Among 12 crystals of two elements, the aim was a volume per atom of 19.362 Å³ to within 0.700 Å³. Each candidate was calculated in turn with PBEsol+SOC in VASP 6.6.1.

Each candidate's mean atomic mass, known beforehand, is listed here.

```
candidate  structure  mean atomic mass (u)
AlRu       CsCl type                  64.0
PbO             Pbcm                 111.6
PbI2       CdI2 type                 153.7
SrO        rock salt                  51.8
PtS2       CdI2 type                  86.4
BaS        rock salt                  84.7
MgTe        wurtzite                  76.0
Bi2Se3          R-3m                 131.0
CdS         wurtzite                  72.2
AgI         wurtzite                 117.4
YCu        CsCl type                  76.2
TlBr       CsCl type                 142.1
```

For crystals of two elements, a higher mean atomic mass had mostly come with a larger volume per atom in earlier results, so the search followed that trend.

1. The volume per atom of SrO, the first candidate, was 16.901 Å³.
2. Too low: the next choice was AlRu, whose mean atomic mass was higher at 64.0 u. The result was 13.185 Å³.
3. Against the rule, the result for AlRu was further from the target. Factors other than the mean atomic mass played a part, and the search went on. To bring the value up, we picked PtS2, with a higher mean atomic mass of 86.4 u, and obtained 17.556 Å³.
4. The value fell short of the target, so we moved to a higher mean atomic mass and took PbO (111.6 u), which gave 19.247 Å³.

With this result the crystal was identified, and the search was complete.